# Searching crystals that contain zinc for a target effective electron mass

This search targets an effective electron mass of 0.121 mₑ (within 0.010 mₑ) among 8 crystals that contain zinc. I calculate candidates one by one with HSE06 in VASP.

Earlier calculations give the band gap for each candidate, as summarised below.

| candidate | structure | band gap (eV) |
|---|---|---|
| TiZnO3 | I4/mcm | 3.14 |
| ZnSnAs2 | I-42d | 0.70 |
| ZnIn2SeS3 | Cm | 2.26 |
| MgZnSe2 | Pmc2_1 | 2.94 |
| ZnSe | zinc blende | 2.37 |
| Zn3HgSe4 | P-4m2 | 1.47 |
| ZnAlPSe | R3m | 2.95 |
| ZnBeS2 | I-42d | 4.15 |

In earlier results for crystals that contain zinc, candidates with a larger band gap mostly showed a larger effective electron mass. I choose the next candidate accordingly.

A first calculation for TiZnO3 yields 0.329 mₑ. With the result above the target, I move to Zn3HgSe4, whose band gap of 1.47 eV is smaller. The calculation gives 0.105 mₑ. Too low. A crystal with a larger band gap comes next, namely ZnIn2SeS3 at 2.26 eV, which gives 0.193 mₑ. I stopped the search once no untried candidate remained with band gap between 1.47 eV and 2.26 eV, the range implied by my results and by the search rule. In total I made three runs. The closest I came was Zn3HgSe4's 0.105 mₑ.